## Search among crystals of three elements for a given mean nearest-neighbour distance

The question here is which of 13 crystals of three elements has a mean nearest-neighbour distance of 2.203 Å, within 0.020 Å. I calculated the mean nearest-neighbour distance for one candidate at a time with r2SCAN+D3(BJ) in the unnamed code.

The search draws on the known mean atomic mass of each candidate, given in this table.

| candidate | mean atomic mass (u) |
|---|---|
| Sr2SnO4 (Cmce) | 51.14 |
| PtSn3S8 (P-3m1) | 67.31 |
| HfSiO4 (I4_1/amd) | 45.10 |
| ZrTiS6 (Pm) | 41.43 |
| ZrMoN2 (P-3m1) | 53.80 |
| Al4GaN5 (R-3m) | 24.77 |
| Zn2SeS (P-4m2) | 60.45 |
| SiGe3S8 (I-42m) | 41.87 |
| Al2Cd2Se5 (P-3m1) | 74.85 |
| Cd6Se5S (R3) | 91.78 |
| Sc4In3N7 (C2/m) | 44.45 |
| KNbO3 (R3m) | 36.00 |
| In2AsP (R3m) | 83.88 |

Earlier results show a tendency among crystals of three elements: a higher mean atomic mass mostly goes with a larger mean nearest-neighbour distance. This served as a guide for the choice.

1. I began with In2AsP, which gave 2.574 Å.
2. With the result too high, a lower mean atomic mass was called for, and ZrMoN2 (53.80 u) came next, giving 2.216 Å.

Its value matches the target of 2.203 Å within the tolerance, so this is the crystal I was looking for.